Crystals of three elements screened for a target minimum direct gap

This search covers 12 crystals of three elements. The goal is a minimum direct gap of 3.072 eV, within 0.200 eV. Candidates are calculated one at a time with SCAN in VASP 6.6.1. The structures used here come from an earlier relaxation with HSE06. Each candidate comes with a known mean atomic mass. Here are the values.

| candidate | structure | mean atomic mass (u) |
|---|---|---|
| NbCuN2 | R-3m | 46.12 |
| YVO4 | I4_1/amd | 33.97 |
| HfSiO4 | F-43m | 45.10 |
| Mg2GeO4 | I-42d | 26.46 |
| MgSc2O4 | R3m | 25.46 |
| ZnGeO3 | R-3 | 37.20 |
| TaTlF8 | Amm2 | 53.73 |
| NbTlF8 | Amm2 | 44.93 |
| MgHgS2 | Cm | 72.25 |
| NbAlO4 | P2_12_12 | 30.65 |
| NbAgN2 | R-3m | 57.20 |
| Mg2PN3 | Cmc2_1 | 20.27 |

Earlier data on crystals of three elements help here. In these, the minimum direct gap is mostly smaller where the mean atomic mass is higher. This tells us which candidate to try. The first candidate is NbTlF8. Its minimum direct gap comes out as 2.755 eV. The last result is too low. We therefore try ZnGeO3, whose mean atomic mass of 37.20 u is lower. This gives 3.233 eV. This crystal meets the tolerance. The search ends after two runs.